### Selection of a crystal by formation energy from crystals of space group P-3m1

The task was to identify which of 11 crystals of space group P-3m1 has a formation energy of -0.40 eV/atom within 0.03 eV/atom. The formation energy was computed successively for individual candidates with vdW-DF-cx in SIESTA.

For all candidates, the mean atomic mass is known in advance, as listed below.

| candidate | mean atomic mass (u) |
|---|---|
| AgAuSn2 | 135.6 |
| Al6Co2Ni | 37.6 |
| WSnS4 | 71.8 |
| ZnSn2Te3 | 114.3 |
| In2TeSe | 109.1 |
| Cu5Au3Sb8 | 117.7 |
| WTeSe | 130.1 |
| Hf2TiS6 | 66.4 |
| AuSn2Sb | 139.0 |
| GeBi4Te7 | 150.1 |
| MoSn4S10 | 59.4 |

Earlier results for crystals of space group P-3m1 show that those with a higher mean atomic mass mostly have a higher formation energy. This trend was used to guide the choice among the candidates.

The calculation for ZnSn2Te3, taken first, gives -0.26 eV/atom.

The value lies above the target. The next candidate, In2TeSe, has a lower mean atomic mass of 109.1 u and gives -0.38 eV/atom.

As this value matches the target within the tolerance, the search ends with this crystal, after two runs in total.